The number of layers at which the minimum direct gap of AuBr (P4_2/ncm) reaches 1.85 eV, within 0.03 eV, was determined by calculations with PBE+D3 in GPAW. All structures used here had first been relaxed with PBE+D3(BJ). Runs can only be carried out at the following settings: 1, 2, 3 and 5 layers.

The search was started at 1 layer, where 2.16 eV was obtained.

Since the first run already used an extreme setting and its value came out too high, the search could only continue in one direction. The next run was made at 2 layers, which gave 1.83 eV. The target of 1.85 eV is met within the tolerance, so no further runs were needed.